How the pressure can bring FeB4 (Pnnm) to a wanted lattice parameter c

The aim of this part is to find the pressure at which the lattice parameter c of FeB4 (Pnnm) reaches 2.9789 Å, to within 0.0020 Å, using PBEsol calculations in GPAW. Only the settings 0, 2.5, 5, 7.5 and 10 GPa were available for the runs.

Starting at 0 GPa, the calculation returns 2.9924 Å.

It is known that pressure usually shortens the lattice parameters. As the current value was too high, this pointed towards 5 GPa, and that run returned 2.9729 Å.

Drawing a straight line through the last two results, the target would be reached at about 3.5 GPa. The closest setting available is 2.5 GPa, and it gives 2.9827 Å.

Neither 2.5 GPa nor 5 GPa meets the tolerance, although the target of 2.9789 Å lies between their results and the two settings are neighbours. The closest result is 2.9827 Å, from 2.5 GPa. Drawing a straight line between both results gives about 3.5 GPa for the target.